**Matching a required density within a set of crystals that contain oxygen**

Out of 8 crystals that contain oxygen, the search looks for one with a density of 1.99 g/cm³ ± 0.20 g/cm³. Each candidate is calculated in turn with r2SCAN+rVV10 in the unnamed plane-wave code.

The mean atomic mass of each candidate is already known and is listed below.

```
candidate              mean atomic mass (u)
TiSi3O8 (P3m1)                         21.7
Sr2Ti2Sb2OF2 (I4/mmm)                  63.2
ScIn3O6 (R3)                           48.5
W3MoO8 (P-6m2)                         64.6
KLaRu2O6 (Amm2)                        47.6
LaPbO (P4/nmm)                        120.7
ZnCuO2 (P-4m2)                         40.2
V2RuWO10 (Pmn2_1)                      39.1
```

In earlier results for crystals that contain oxygen, the density was mostly higher when the mean atomic mass was higher. This tendency is used to select among the candidates.

For LaPbO, the first crystal calculated, the density is 8.40 g/cm³.

To bring the result down, a crystal with a lower mean atomic mass is chosen, namely V2RuWO10 at 39.1 u, and it yields 4.25 g/cm³.

As the result exceeds the target, the next candidate should have a lower mean atomic mass. TiSi3O8, with 21.7 u, yields 1.94 g/cm³.

As the result falls within the tolerance, this crystal is the one the search was for.